Calculations with SevenNet-l3i5 in SevenNet were run to find the share of Ti replaced by Sn that brought the formation energy of MgTi2O5 (Cmcm) to -2.845 eV/atom within 0.060 eV/atom. Runs were possible only at 0, 25, 50, 75 and 100 %.

A first calculation at 25 % returned -2.701 eV/atom.
Too high. A further run at 0 % was made to establish the direction and returned -3.003 eV/atom.
Between the neighbouring settings 0 % and 25 % the result crossed -2.845 eV/atom, but no available setting came within the tolerance. The best result was -2.701 eV/atom, from 25 %. A linear estimate placed the crossing near 13 %.